This section determines, by PBEsol calculations in VASP 6.6.1, the biaxial strain in the (0001) plane that brings the density of AlInCO (P3m1) to 5.317 g/cm³ with a tolerance of 0.010 g/cm³. It should be borne in mind that the workflow permits runs at -2.4, -1.2, 0, +1.2 and +2.4 % alone.

Run one is made at 0 % and gives 5.152 g/cm³.

The value so far is too low. Since stretching a crystal usually lowers its density, the next setting lies on the side this indicates, and −1.2 % gives 5.230 g/cm³.

Fitting a straight line to the last two results puts the target at roughly −2.5 %. The closest setting that can be used is −2.4 %, and it gives 5.314 g/cm³.

With this the target of 5.317 g/cm³ is met to within tolerance, and no further runs are needed.